For Ni3Cu (I4/mmm), I searched for the strain along [110] under uniaxial stress that gives a volume per atom of 10.975 Å³ within 0.010 Å³, using SevenNet-l3i5 in SevenNet 0.13.0. The setting can only take the values -3, -1.5, 0, +1.5 and +3 %.

At 0 % the result is 10.998 Å³.

Current result: too high. Stretching a crystal usually gives it more volume, so the correction points one way, and -1.5 % is the next run. It gives 10.944 Å³. No setting hits the target. -1.5 % and 0 % are neighbours and bracket 10.975 Å³, but neither result is within the tolerance. The closest is 0 %, at 10.998 Å³. Linear interpolation between the two puts the target at about -0.6 %.